### Search over biaxial strain in the (0001) plane for a target band gap in GaP (R-3m)

This section describes a search for the biaxial strain in the (0001) plane that brings the band gap of GaP (R-3m) to 0.745 eV, within a tolerance of 0.010 eV. All runs used PBE in CP2K 2026.2. The setting can take only the values -1.5, -0.75, 0, +0.75 and +1.5 %, and no other values were available for the calculations.

The first run, at 0 %, gives 0.817 eV. This lies above the target. To learn in which direction the value changes, a second run was made at -1.5 %, giving 0.664 eV. The linear estimate based on the last two runs is about -0.71 %. At -0.75 %, the nearest setting available, the result is 0.745 eV. With this, the target of 0.745 eV is met within the tolerance, and the search is finished after three runs.